The aim is the thickness of a film with (110) faces at which ZnO (rock salt) has an electron affinity of 4.829 eV, to within 0.008 eV. Calculations use r2SCAN in VASP. Runs are restricted to 6, 9, 12.1 and 15.1 Å, and the search is confined to these settings.

The search begins at 12.1 Å, with a result of 4.762 eV.

The value is too low. One run gives no direction, so the next run is at 9 Å, giving 4.825 eV. That result is within the tolerance, and the search stops after two runs.